The task was to find the biaxial strain in the (0001) plane at which the product of resistivity and mean free path of Ag (P6_3/mmc) reached 8.278 ×10⁻¹⁶ Ω m², within 0.020 ×10⁻¹⁶ Ω m². This was answered with calculations using PBEsol in the unnamed code. Calculations were possible only at -4.5, -3, -1.5 and 0 %, so the search was restricted to these settings.

We started at 0 %, which gave 8.453 ×10⁻¹⁶ Ω m².

The first result, obtained at the end of the available range, was too high. Only one direction was left to search, and −3 % was tried next. It gave 8.210 ×10⁻¹⁶ Ω m².

From the last two runs, a linear estimate placed the target near −2.2 %. We used the closest available setting, −1.5 %, and obtained 8.266 ×10⁻¹⁶ Ω m².

This was within the tolerance, and the search ended there.